For Rb3AuGe4 (Pmmn), the question is which share of Rb replaced by Cs gives a density of 5.18 g/cm³ within 0.02 g/cm³. Each run is a PBEsol calculation in VASP 6.6.1. Calculations are available only at 0, 16.7, 50, 83.3 and 100 %.

First run: 100 %, giving 5.24 g/cm³. Because the first run, at the end of the range, gave too high a value, all remaining candidates lie on one side. The next is 50 %, with a result of 5.00 g/cm³. The last two results, joined by a straight line, point to about 87 %. At 83.3 %, the nearest setting, the result is 5.17 g/cm³. This satisfies the tolerance. No more settings are tried.

The runs described above appear in the following table in order of execution.

```json
[
  {"share replaced (%)": 100, "density (g/cm³)": 5.24},
  {"share replaced (%)": 50, "density (g/cm³)": 5.00},
  {"share replaced (%)": 83.3, "density (g/cm³)": 5.17}
]
```